Using SevenNet-l3i5 in SevenNet, we calculate the transverse speed of sound of 10 crystals of space group I4/mcm one at a time until one comes to 2.726 km/s, within 0.060 km/s.

We already have the mean atomic mass for all candidates. These values are listed here.

| candidate | mean atomic mass (u) |
|---|---|
| MnSi2 | 37 |
| Al5Ru | 39 |
| In2Ni | 96 |
| W5SiB2 | 121 |
| FePb2 | 157 |
| Al5Co | 32 |
| Ba3HfO5 | 74 |
| WAs2 | 111 |
| RbO3 | 33 |
| Al5Ni | 32 |

In earlier results for crystals of space group I4/mcm, candidates with a higher mean atomic mass have mostly had a lower transverse speed of sound, which points the search in a useful direction.

The first candidate is Al5Ni, with a transverse speed of sound of 2.969 km/s. That is too high, so next we take a crystal with a higher mean atomic mass: Al5Ru, whose mean atomic mass is 39 u. It gives 2.719 km/s. So this crystal is the answer, matching 2.726 km/s closely enough.